# A screen of crystals that contain lanthanum by band gap

The runs below search 10 crystals that contain lanthanum for one whose band gap is 3.751 eV, allowing 0.200 eV either way. Each run covers one candidate and uses vdW-DF-cx in Quantum ESPRESSO 7.5. The calculations use structures that had first been relaxed with r2SCAN.

For every candidate, the mean atomic mass is already known. It is given in the following table.

| candidate | mean atomic mass (u) |
|---|---|
| LaScB2S6 (R-3) | 39.78 |
| LaYP2 (P4/mmm) | 72.44 |
| LaTaO4 (P2/c) | 63.98 |
| LaSCl (P4/nmm) | 68.81 |
| La3Tl (Cu3Au type) | 155.28 |
| LaYN2 (P4/mmm) | 63.96 |
| LaYSb2 (P4/mmm) | 117.83 |
| LaScAl2O6 (Imm2) | 33.38 |
| LaClO (P4/nmm) | 63.45 |
| LaScB2Te6 (R-3) | 97.11 |

Among crystals that contain lanthanum, earlier results suggest that the band gap mostly falls as the mean atomic mass rises. The search uses this to choose the next candidate. The first candidate is LaScB2S6, and its band gap comes out as 1.922 eV. Too low, so the next choice is LaScAl2O6, whose mean atomic mass is lower (33.38 u). The result is 3.694 eV. It matches the target of 3.751 eV, so the search ends here.